At what pressure does the mean nearest-neighbour distance of SiO2 (Cc) reach 1.6114 Å, to within 0.0005 Å? We answer this with calculations using PBEsol in VASP. Runs are available at 0, 2, 4 and 6 GPa only, so the answer must be sought among these settings.

The opening run is made at 0 GPa, and it returns 1.6159 Å. Our value is too high at this stage. Since pressure usually brings the atoms closer together, the next setting to try is 4 GPa, and it gives 1.6103 Å. The runs at 0 GPa and 4 GPa bracket the target. A run at 2 GPa, inside that interval, yields 1.6129 Å. No available setting meets the tolerance. The target, 1.6114 Å, falls between the results at the neighbouring settings 2 GPa and 4 GPa, and the nearer of them is 4 GPa, giving 1.6103 Å. Interpolating linearly between the two, we would reach the target at roughly 3.2 GPa.